Which of 8 crystals of space group C222 has a lattice parameter a of 5.896 Å, within 0.060 Å? Candidates are calculated one by one, using revPBE in SIESTA 5.4.2. For guidance, the mean atomic mass of each candidate, already known, is tabulated below.

| candidate | mean atomic mass (u) |
|---|---|
| AuPdSn8 | 125.31 |
| HfSi2O6 | 36.74 |
| Si2GeO6 | 24.98 |
| AgPdSn8 | 116.40 |
| Si2SnO6 | 30.10 |
| Ti2GeO6 | 29.37 |
| HfNb2O6 | 51.14 |
| CuPdSn8 | 111.96 |

Earlier results for crystals of space group C222 show that those with a higher mean atomic mass mostly have a larger lattice parameter a. This guides the choice of candidates. First candidate: Si2SnO6, giving a lattice parameter a of 5.285 Å. This is below the target, so a crystal with a higher mean atomic mass was chosen next: HfNb2O6, whose mean atomic mass is 51.14 u. It gives 5.913 Å. This is the crystal sought, and the search ends after two runs.